Here we search for the thickness of a film with (110) faces at which the band gap of MgTe (rock salt) equals 1.96 eV to within 0.05 eV, using PBE0@PBE in GPAW. The crystal structures used here had been relaxed beforehand with r2SCAN. The workflow supports runs at 4.2, 8.4, 12.5 and 16.7 Å and at no other settings.

The starting point is 8.4 Å, with a result of 2.27 eV.
That is too high, and one run does not tell us which way to go, so we try a second run at 12.5 Å. It gives 1.96 eV.
With that, the result is within the tolerance and the search is done.